Finding the strain along [1-100] under uniaxial stress that gives ZrAl4C4 (P-3m1) the volume per atom we want

Our task is to find the strain along [1-100] under uniaxial stress at which ZrAl4C4 (P-3m1) has a volume per atom of 11.919 Å³, within 0.010 Å³. We shall do this by running PET-MAD-S 1.6 calculations in UPET. Each calculation has to use one of the settings listed here: -2, -1, 0, +1 and +2 %.

We begin at 0 %, which gives 11.849 Å³. At the moment the value is too low. It helps to recall that stretching a crystal usually gives it more volume. Following this, we choose +2 %, and the result is 11.990 Å³. A linear estimate from the last two runs points to about +1.0 %. The nearest setting we can use is +1 %, and it gives 11.919 Å³. That falls within the tolerance, and the search is complete.

The runs discussed above are collected in the table below, in the order in which they were carried out.

| strain (%) | volume per atom (Å³) |
|---|---|
| 0 | 11.849 |
| 2 | 11.990 |
| 1 | 11.919 |